The share of S replaced by Se that gives Cu3AsS4 (P-43m) a chosen mean nearest-neighbour distance

The task is to find the share of S replaced by Se that brings the mean nearest-neighbour distance of Cu3AsS4 (P-43m) to 2.2723 Å, within 0.0050 Å. Each run uses r2SCAN in the unnamed code. Only the settings 0, 25, 50, 75 and 100 % are available for this search.

The initial setting is 25 %, and the result is 2.2870 Å. Too high so far. Since one run cannot show the direction, the search tries 0 % next, which gives 2.2739 Å. With this result inside the tolerance, the search concludes after two runs.